The goal is the biaxial strain in the (0001) plane that brings the mean nearest-neighbour distance of Cs2O (R-3m) to 2.8440 Å, with a tolerance of 0.0010 Å. The runs use r2SCAN in VASP 6.6.1. We can run calculations only at -2.25, -1.5, -0.75 and 0 %.

The first run, at 0 %, gives 2.8606 Å. The value so far is too high. Since stretching a crystal usually moves its atoms apart, the search moves to −0.75 %, which gives 2.8524 Å. A straight line through the last two runs reaches the target at about −1.52 %. The nearest available setting is −1.5 %, which gives 2.8441 Å. The result matches the target of 2.8440 Å within the tolerance, and the search stops after three runs.